The transverse strain of Sr4PtO6 (R-3c) as a function of strain along [1-100] under uniaxial stress

We want to find the strain along [1-100] under uniaxial stress at which Sr4PtO6 (R-3c) has a transverse strain of -0.29 %, to within 0.06 %. The calculations use PBEsol in VASP. Keep in mind that the runs are limited to -2, -1, +1 and +2 %.

We start at -1 % and get 0.29 %. The current value is too high. From physics, a crystal that is stretched in one direction usually shrinks across it, so the search moves on to +2 %. The result is -0.55 %.

Going by a straight line through the two latest runs, the target sits at about +1.1 %. We run at +1 % and obtain -0.28 %. That meets the target, so we stop after three runs.